Setting the mean nearest-neighbour distance of Ga6Sb5As (Cm) by varying the biaxial strain in the (001) plane

Which biaxial strain in the (001) plane gives Ga6Sb5As (Cm) a mean nearest-neighbour distance of 2.5982 Å, within 0.0010 Å? We address this with r2SCAN calculations in VASP. Calculations are available only at -1, -0.5, 0, +0.5 and +1 %.

The initial setting is 0 %. It yields 2.5889 Å. The current result is too low. It is known that stretching a crystal usually moves its atoms apart. This points to +0.5 %, which yields 2.5937 Å. A linear estimate from the last two runs points to about +0.97 %. We run the closest available setting, +1 %. This yields 2.5985 Å. With this result inside the tolerance, the search stops.